Finding a target mean nearest-neighbour distance among crystals of space group I4/mmm

The goal is a crystal with a mean nearest-neighbour distance of 2.798 Å. A deviation of up to 0.010 Å is accepted. There are 10 crystals of space group I4/mmm to choose from. We calculate them one by one with PBEsol in VASP.

The known mean atomic mass of the candidates is as follows.

```
candidate  mean atomic mass (u)
Al3Mo                      44.2
Au3Pd5                    140.4
Re2Si                     133.5
GaPb2                     161.4
Ca2HfSe4                   82.1
SrAg2Sn2                  108.2
BaMnGe2                    84.4
FePdPt2                   138.1
YBiSbBrO4                  70.4
InNi3                      72.7
```

Earlier work on crystals of space group I4/mmm shows a trend. A higher mean atomic mass mostly comes with a larger mean nearest-neighbour distance. The next candidate is chosen with this in mind.

The search begins with Re2Si, which gives a mean nearest-neighbour distance of 2.551 Å. Too low. The next candidate should have a higher mean atomic mass. GaPb2, at 161.4 u, gives 3.166 Å. The last two results suggest, on a straight line, a mean atomic mass of about 144.7 u. So Au3Pd5 comes next, with 140.4 u. It gives 2.785 Å. The target was 2.798 Å. By the data and the search rule, the wanted mean atomic mass lies between 140.4 u and 161.4 u. None of the remaining candidates lies in this range. The closest was Au3Pd5, at 2.785 Å. So the search found no crystal.